## Which of the crystals of space group Amm2 reaches a target Young's modulus

The target is a Young's modulus of 51.74 GPa, with a tolerance of 6.00 GPa. We compute candidates from 10 crystals of space group Amm2 one after the other, using MACE-MPA-0 in MACE 0.3.16.

For each candidate, the volume per atom is known from earlier calculations. The table lists these values.

```
candidate      volume per atom (Å³)
GeSn4C3                        19.1
Zr4MnAl7                       17.4
Pd3PtRu2Si3                    14.2
In2Ni2CuAg                     18.0
Al3NiPtRh                      13.5
Zr2AlIn2CdNi4                  16.9
HfCd2Cu4SnS8                   21.7
Ta6CN5                         11.3
Zn7CdO8                        12.9
Ti4Cr4CN7                       8.9
```

Among crystals of space group Amm2, a larger volume per atom has mostly gone together with a lower Young's modulus in earlier results, and the search makes use of this.

1. The first candidate is In2Ni2CuAg, and its Young's modulus comes out as 71.56 GPa.
2. This is too high, so we take a crystal with a larger volume per atom next: GeSn4C3, whose volume per atom is 19.1 Å³. It gives 104.75 GPa.
3. The rule of thumb fails for GeSn4C3, so more than the volume per atom matters here. We go on with the search. Since the result is too high, we go to a larger volume per atom: HfCd2Cu4SnS8, at 21.7 Å³, gives 53.58 GPa.

The value meets the target of 51.74 GPa within the tolerance, so this crystal is the one we want.